**Finding the pressure at which Zn3SeS2 (P3m1) reached a chosen maximum zone-centre phonon frequency without LO shift**

Our goal was a maximum zone-centre phonon frequency without LO shift of 348.62 cm⁻¹, within 2.00 cm⁻¹, for Zn3SeS2 (P3m1). The question was which pressure gave this, and we found out by calculation with PBEsol in VASP. We could only run calculations at 0, 1.5, 3 and 6 GPa, so we limited the search to these settings.

Our first run was at 0 GPa. It gave 331.46 cm⁻¹. We had started at one end of the range, and the result there was already too low. Because no setting lay further out on that side, the search could only continue in the other direction. The next run used 3 GPa and returned 347.66 cm⁻¹. This was within the tolerance, so the search stopped here.